The target was a substitution energy of 0.839 eV, within 0.040 eV, and the candidates were 13 tellurium-doped crystals that contain arsenic. I calculated them one at a time with r2SCAN in the unnamed plane-wave code. The table below lists the distance to the site's neighbours of each candidate, taken from earlier calculations.

| candidate | crystal structure | defect | mean distance to neighbours (Å) |
|---|---|---|---|
| Al5In2As4P3 | R3m | Te-doped, cell of 42 atoms | 2.73 |
| Ga2SbAs | R3m | Te-doped, cell of 32 atoms | 2.72 |
| BiAsSe | Pnma | Te-doped, cell of 24 atoms | 2.86 |
| Cu3AsSe4 | I-42m | Te-doped, cell of 32 atoms | 2.55 |
| In2SbAs | P-4m2 | Te-doped, cell of 32 atoms | 2.96 |
| CaCuAs | P6_3/mmc | Te-doped, cell of 24 atoms | 2.56 |
| Al4SbAsP2 | R3m | Te-doped, cell of 32 atoms | 2.68 |
| Mg2Si2AsP3 | C2 | Te-doped, cell of 64 atoms | 2.71 |
| In8As5N3 | I-4m2 | Te-doped, cell of 32 atoms | 2.78 |
| Cu3AsS4 | Pmn2_1 | Te-doped, cell of 32 atoms | 2.52 |
| CuAsS | Pnma | Te-doped, cell of 24 atoms | 2.55 |
| Ag3AsS4 | Pmn2_1 | Te-doped, cell of 32 atoms | 2.73 |
| YAlAsP | Pmm2 | Te-doped, cell of 32 atoms | 2.88 |

I relied on a trend seen in earlier results for tellurium-doped crystals that contain arsenic: a larger distance to the site's neighbours mostly came with a lower substitution energy.

1. The first candidate was Te-doped Ag3AsS4, and its substitution energy came out as 0.551 eV.
2. The result was below the target, so the next candidate needed a smaller distance to the site's neighbours. I chose Te-doped Al4SbAsP2 (2.68 Å), which gave 0.264 eV.
3. The step to Te-doped Al4SbAsP2 led away from the target, against expectation, so the distance to the site's neighbours did not tell the whole story. The search continued. Since the value was too low, I went for Te-doped Cu3AsS4, with a smaller distance to the site's neighbours of 2.52 Å. It came out at 1.026 eV.
4. A straight line through the last two results put the target at a distance to the site's neighbours of about 2.56 Å. Of the crystals left, Te-doped CaCuAs came nearest (2.56 Å), and it gave 0.862 eV.

The result was within the tolerance, so the search among the crystals ended here after four runs.